For GaAlN2 (Pmn2_1), the aim is a lattice parameter b of 5.4061 Å within 0.0030 Å, reached by varying the pressure. The runs use SevenNet-l3i5+D3(BJ) in SevenNet. Runs can be carried out at 0, 2, 4 and 6 GPa, and at no other setting.

Starting at 6 GPa, the calculation returns 5.3980 Å. The value obtained so far is too low. Since pressure usually shortens the lattice parameters, the next run uses 2 GPa, which gives 5.4323 Å. As 2 GPa and 6 GPa give results on either side of the target, the next setting is 4 GPa. It yields 5.4147 Å. No available setting meets the target within the tolerance. The target of 5.4061 Å lies between the results for the neighbouring settings 4 GPa and 6 GPa, but neither result is close enough. The nearest is 6 GPa, with 5.3980 Å, and a linear interpolation between the two reaches the target at about 5.0 GPa.